We look for the share of Ti replaced by V that gives TiB2 (P6/mmm) a density of 4.6 g/cm³, to within 0.1 g/cm³, using PET-OMAD-S in UPET. The setup allows runs at 0, 33.3, 66.7 and 100 % and at no other settings.

We begin with 33.3 %, which yields 4.8 g/cm³. Above target, direction unknown. Second run at 66.7 %: 5.0 g/cm³. Wrong direction. The next run at 0 %, on the opposite side, gives 4.6 g/cm³. This meets the target of 4.6 g/cm³, so no further runs are needed.